The question is which of 14 crystals that contain zinc has a band gap of 1.341 eV, within 0.100 eV. It is answered by calculating the band gap of the candidates one by one, with PBEsol in Quantum ESPRESSO. The structures were not relaxed in these calculations. They had already been relaxed with PBE.

The following table lists the mean atomic mass of each candidate, which is already known.

| candidate | mean atomic mass (u) |
|---|---|
| MgZn3O4 (Cm) | 35.56 |
| ZnCd2Te3 (P6_3mc) | 112.17 |
| Zn3CdS4 (P3m1) | 54.60 |
| Zn3Hg3TeSe3S2 (P31m) | 102.21 |
| MgSc4ZnN4F4 (F-43m) | 28.68 |
| Mg3ZnO4 (R-3m) | 25.29 |
| ZnO (rock salt) | 40.69 |
| MgZnCdTe3 (P3m1) | 97.48 |
| Nb4ZnPbC2 (P-6m2) | 83.53 |
| MgZnO2 (P4/mmm) | 30.42 |
| Zn6Se5S (P3m1) | 68.27 |
| Zn5Hg2SeS6 (R3m) | 71.39 |
| ZnBe3O4 (Amm2) | 19.55 |
| ZnIn2Se4 (I-4) | 87.27 |

Earlier results for crystals that contain zinc show that those with a higher mean atomic mass mostly have a smaller band gap. This is used to guide the choice of the next candidate.

1. A value of 3.479 eV is obtained for ZnBe3O4, the first candidate.
2. The result lies above the target. For this reason Nb4ZnPbC2 is taken next, as its mean atomic mass is higher (83.53 u). A value of 0.000 eV is obtained.
3. A straight line through the last two results puts the target at a mean atomic mass of about 58.87 u. Of the remaining candidates, Zn3CdS4 comes nearest, with 54.60 u, and gives 1.340 eV.

The target, 1.341 eV, is met within the tolerance, so the search ends with this crystal after three runs.